The task is to find the biaxial strain in the (010) plane at which the volume per atom of K4BrCl3 (Pmmm) reaches 24.1 Å³, within 0.1 Å³. LDA calculations in GPAW 26.7.0 provide the answer. The setup permits calculations at -2.4, -1.2, 0, +1.2 and +2.4 % and at no other settings.

Starting at 0 %, the result is 24.8 Å³.

The current result is too high, and stretching a crystal usually gives it more volume. The search therefore tries −1.2 % next and obtains 24.5 Å³.

A linear estimate from the last two results points to roughly −2.8 %, so the next run goes to −2.4 %, the closest available setting, and returns 24.1 Å³.

That meets the target of 24.1 Å³ within the tolerance, and the search stops.